Among 13 crystals that contain molybdenum, we search for one whose shear modulus is 131 GPa within 5 GPa. The candidates are calculated one by one with PBEsol, using the unnamed code.

We start from results that are already available. Earlier calculations give the following values of formation energy for the candidates.

```
candidate         formation energy (eV/atom)
InMo3 (P4/mmm)                         0.256
CoRuMo2 (P4/mmm)                       0.049
TiMoSiC (P6_3mc)                      -0.626
AgIrRuMo (P3m1)                        0.166
HfNbMo2N4 (P2/m)                      -0.980
Mo3AsP2 (P-62c)                       -0.589
Ta2WMoN4 (Amm2)                       -0.872
VMo3N4 (P-6m2)                        -0.731
HfTaMoC3 (Imm2)                       -0.555
NbVMo2 (P4/mmm)                       -0.089
TaWMo2N4 (Pmm2)                       -0.665
Ti3Al2Mo (P-3m1)                      -0.382
TaMo2CN2 (P-6m2)                      -0.733
```

In crystals that contain molybdenum, as earlier results show, the shear modulus mostly decreases as the formation energy becomes higher. This served as our guide in the search.

First we calculate AgIrRuMo and obtain 94 GPa.

Since the value is too low, the next choice is CoRuMo2, with a lower formation energy of 0.049 eV/atom. Its result is 129 GPa.

This crystal is the one the search was after. Finding it took two runs in total.